Pressure as a control on the change in volume per atom of NaCl (rock salt)

This search looks for the pressure that brings the change in volume per atom of NaCl (rock salt) to -6.249 % within 0.400 %. All runs use PET-OMat-S+D3(BJ) in UPET 0.3.1. Runs are possible at 1, 2, 3 and 4 GPa only, so the answer has to be one of these settings.

A first run is made at 4 GPa and gives -10.686 %.

With the first setting already at the limit of the range and its result too low, every remaining candidate lies on one side. Next in line is 2 GPa, with a result of -6.096 %.

With this value inside the tolerance, the search stops after two runs.

Exactly -6.249 % would, by interpolation between the runs, correspond to about 2.07 GPa.